At which biaxial strain in the (001) plane does the density of GdN (rock salt) reach 10.194 g/cm³? A deviation of 0.030 g/cm³ is allowed. The runs use PBEsol in VASP. The settings at which a calculation may be performed are restricted to -4.5, -3, -1.5 and 0 %.

Start at 0 %. The result is 9.524 g/cm³.

So far the result was too low. It is known that stretching a crystal usually lowers its density. That pointed to -3 % as the next setting. The run gave 9.966 g/cm³.

The last two runs give a straight line. That line hits the target at roughly -4.5 %. So the next run is at -4.5 %. It yields 10.198 g/cm³.

The run at -4.5 % gives 10.198 g/cm³. This meets the target of 10.194 g/cm³. The search took three runs.